Which of 12 crystals of space group C2/m comes to a transverse speed of sound of 2.9 km/s, within 0.1 km/s? Calculations with PET-OMat-S in UPET 0.3.1, made one candidate at a time, answer this. The candidates and their known mean atomic masses are as follows.

```json
[
  {"candidate": "HfNb4N5", "mean atomic mass (u)": 62.0},
  {"candidate": "TaNb4N5", "mean atomic mass (u)": 62.3},
  {"candidate": "Si", "mean atomic mass (u)": 28.1},
  {"candidate": "NbWMo2", "mean atomic mass (u)": 117.2},
  {"candidate": "VCrB2", "mean atomic mass (u)": 31.1},
  {"candidate": "Na2CoSnO4", "mean atomic mass (u)": 36.0},
  {"candidate": "TiNb4N5", "mean atomic mass (u)": 49.0},
  {"candidate": "CsLi2AuS2", "mean atomic mass (u)": 68.0},
  {"candidate": "HfTa3C4", "mean atomic mass (u)": 96.2},
  {"candidate": "Sn7TeSe6", "mean atomic mass (u)": 102.3},
  {"candidate": "ZrNb4N5", "mean atomic mass (u)": 53.3},
  {"candidate": "HfGeN2", "mean atomic mass (u)": 69.8}
]
```

For crystals of space group C2/m, earlier results indicate that the transverse speed of sound is mostly lower where the mean atomic mass is higher. I chose the candidates accordingly.

I began with Si, which gave 4.9 km/s. With the result too high, a higher mean atomic mass was called for, and HfGeN2 (69.8 u) came next, giving 2.8 km/s. This crystal is the one that was sought, and the search ended after two runs.